At what strain along [111] under uniaxial stress does the mean nearest-neighbour distance of Ge (diamond) reach 2.465 Å, within 0.001 Å? Calculations with r2SCAN in GPAW 26.7.0 answer this. Each run must use one of the listed settings. These are 0, +1, +2 and +3 %.

We start at +1 %. The result is 2.462 Å. Our value is too low. Because stretching a crystal usually moves its atoms apart, the search moves toward +2 %. That run gives 2.465 Å. Close enough. The target of 2.465 Å is reached, and the search ends after two runs.